Band gap among crystals that contain indium

To find which of 9 crystals that contain indium came to a band gap of 0.31 eV, within 0.06 eV, candidates were calculated singly in GPAW 26.7.0 with r2SCAN. Structural relaxation had been done beforehand with PBE+D3(BJ). The following table gives the known mean atomic mass of each candidate.

```
candidate    structure  mean atomic mass (u)
Ga3InS4           P3m1                 56.53
InSbTeSe2          R3m                104.42
GaInS2          P6_3mc                 62.17
VInTe4            P2/m                112.69
In2Se3            P3m1                 93.31
GaInSeS          P-3m1                 73.89
ScIn2AsP2        P-6m2                 68.58
GaIn3Se4          P3m1                 91.26
Ga3InTe2Se2       P3m1                 92.14
```

Earlier results for crystals that contain indium showed that those with a higher mean atomic mass mostly had a smaller band gap, and this guided the choice of candidates.

The calculation for In2Se3, the starting candidate, gave 0.00 eV. Too low. The search moved to a lower mean atomic mass and chose Ga3InTe2Se2, at 92.14 u, which gave 0.28 eV. The search ended here, since this was the crystal that had been sought.